# Al4GaInN6 (P3m1): setting the band gap by means of biaxial strain in the (11-20) plane

The question addressed here is which biaxial strain in the (11-20) plane gives Al4GaInN6 (P3m1) a band gap of 2.25 eV, with a tolerance of 0.02 eV. The answer is obtained from HSE06@PBE calculations in GPAW. The geometries were taken from an earlier relaxation carried out with PBEsol. Calculations are available only at the following settings: 0, +0.8, +1.6 and +2.4 %.

Starting at 0 %, the value obtained is 2.62 eV. At the extreme setting used first, the computed value is too high. The remaining settings lie on a single side, and +1.6 % is taken next. It gives 2.38 eV.

Fitting a straight line to the two most recent runs gives an estimate of about +2.47 %. The nearest setting that can be used is +2.4 %, where the result is 2.25 eV. The deviation from 2.25 eV is within the tolerance. The search is therefore complete after three runs.